The question here is which of 12 crystals of three elements has an effective electron mass of 0.252 mₑ, within 0.020 mₑ. The effective electron mass is calculated one candidate at a time with r2SCAN in GPAW. The following table lists the band gap of each candidate, taken from earlier calculations.

```
candidate  structure  band gap (eV)
Sr3Ta2O8        R-3m            4.9
ScTlF4        P4/mmm            4.9
KInBr2         P-3m1            3.1
Na3LiH4        Pm-3m            4.1
La2Ti2O7       Fd-3m            3.3
Mg4IBr7           Cm            3.7
Cs3AuSe     P6_3/mmc            2.1
MgZn3O4       Pmc2_1            1.8
CrAsO4          Cmcm            1.5
Cd3HgS4           Cm            1.1
K2GeF6         Fm-3m            7.3
GaAgSe2        I-42d            0.8
```

Among crystals of three elements, a larger band gap has mostly gone together with a larger effective electron mass in earlier results. The search uses this as a guide.

A first calculation, for Cs3AuSe, yields 0.595 mₑ. That is above the target, so we choose GaAgSe2, whose band gap of 0.8 eV is smaller. It gives 0.096 mₑ. A straight line through the last two results places the target at a band gap of about 1.2 eV. The closest remaining candidate is Cd3HgS4 (1.1 eV), which gives 0.121 mₑ. That is below the target, so we choose MgZn3O4, whose band gap of 1.8 eV is larger. It gives 0.255 mₑ. This crystal therefore meets the requirement, which completes the search.